Calculations with LDA (VWN), performed in FLEUR MaX-R8.1 for one candidate at a time, are used to find which of 11 crystals that contain scandium has an effective hole mass of 1.3 mₑ to within 0.1 mₑ. Prior to these calculations, all structures were relaxed with PBEsol. Values of the band gap from earlier calculations are listed below for all candidates.

| candidate | band gap (eV) |
|---|---|
| ScInN2 (R3m) | 1.30 |
| Sc3InN4 (R-3m) | 0.56 |
| ScInN2 (I4_1/amd) | 1.53 |
| Y2ScInN4 (R3m) | 0.76 |
| Sc2BiIO4 (P4/mmm) | 1.97 |
| ScAl2InN4 (R3m) | 1.47 |
| ScAl2N3 (P3m1) | 2.85 |
| YScN2 (P3m1) | 1.17 |
| LaScO3 (P3m1) | 3.47 |
| Sc2BiBrO4 (P4/mmm) | 2.18 |
| ScAl5N6 (C2/m) | 2.51 |

Since earlier results for crystals that contain scandium show a larger effective hole mass mostly where the band gap is larger, the candidates are chosen with this in view.

For ScAl2N3, the first candidate, the effective hole mass comes out as 1.7 mₑ. As the result exceeds the target, the next candidate should have a smaller band gap. Sc2BiBrO4, at 2.18 eV, is chosen and yields 1.3 mₑ. This result matches the target within the tolerance, so the crystal is the one being looked for. The search required two runs.